We now ask at which share of Zn replaced by Co the maximum gap near the Fermi level of ZnS (zinc blende) reaches 2.74 eV, to within 0.07 eV, and we answer this with calculations using r2SCAN in the unnamed plane-wave code. We should keep in mind that runs are possible only at 0, 6.25, 12.5 and 25 %.

Our first run is made at 12.5 % and returns 1.55 eV. This is too low, and a single run does not tell us which way to move, so we make a second run at 25 %. It gives 1.28 eV. The direction was wrong, so we move to the other side, to 0 %, and find 2.70 eV. That falls within the tolerance, so no further runs are needed, and the search is complete after three runs.

The table below collects all of the runs just described, listed in the order in which they were carried out.

| share replaced (%) | max. gap near the Fermi level (eV) |
|---|---|
| 12.5 | 1.55 |
| 25 | 1.28 |
| 0 | 2.70 |